At what biaxial strain in the (001) plane does V (bcc) reach a basal-plane Drude plasma energy of 8.281 eV, within 0.010 eV? I addressed this with a series of PBEsol calculations in the unnamed code. Calculations can be carried out only at the following settings: -1, -0.5, +0.5 and +1 %.

The first run, at +0.5 %, gave 8.355 eV. The result is too high, but one point cannot show the direction of change, so I added a run at −1 %. This gave 8.511 eV.

From a linear estimate through the last two points, the target should lie at roughly +1.21 %. I chose +1 % as the nearest available setting, which gave 8.280 eV. This lies within the tolerance around the target of 8.281 eV, so I ended the search after three runs.